The task was to set the biaxial strain in the (100) plane so that TiTa (P4/nmm) had a volume per atom of 17.48 Å³, within 0.03 Å³. Calculations with r2SCAN in VASP 6.6.1 answered it. Runs were possible only at -3, -1.5, 0, +1.5 and +3 %.

We started at +3 %. The result was 18.06 Å³. Stretching a crystal usually gives it more volume. The value so far was too high, so this fixed the side to search. We ran +1.5 % and obtained 17.88 Å³. We drew a straight line through the last two results. It hit the target near −1.8 %. We ran the closest setting, −1.5 %, and got 17.48 Å³. The result was close enough to the target of 17.48 Å³. The search ended after three runs.

The table shows each run in turn, from the first to the last.

| strain (%) | volume per atom (Å³) |
|---|---|
| 3 | 18.06 |
| 1.5 | 17.88 |
| −1.5 | 17.48 |